Adjusting biaxial strain in the (001) plane to reach a target density in Hf3NbO8 (Amm2)

A series of CHGNet 0.3.0 calculations in the chgnet package was undertaken to establish the biaxial strain in the (001) plane at which the density of Hf3NbO8 (Amm2) lies within 0.010 g/cm³ of 9.137 g/cm³. The runs are restricted to 0, +0.75, +1.5 and +2.25 %, and no other settings are available.

The initial run was made at 0 % and produced 9.311 g/cm³. The value obtained so far is too high. Since stretching a crystal usually lowers its density, the next run was made at +0.75 %, which gives 9.224 g/cm³. On a straight-line estimate through the last two results, the target lies at about +1.50 %. The next run was therefore made at +1.5 %, the nearest possible setting, and gave 9.136 g/cm³. The result is within the tolerance, so no further runs are required.